At which thickness of a film with (11-20) faces does the electron affinity of MgZnO2 (P3m1) reach 4.137 eV, within 0.010 eV? Calculations with LDA in VASP are used to find out. All structures had been relaxed with PBE before these calculations. The accessible settings are limited to 4.9, 6.6, 8.2 and 9.9 Å.

The search begins at 8.2 Å, which gives 4.071 eV. This is too low, and one run does not show which direction to take. A second run at 4.9 Å gives 3.912 eV.

The last step went the wrong way. The next run is therefore at 9.9 Å, on the other side, and gives 4.131 eV. This is within the tolerance, and the search ends.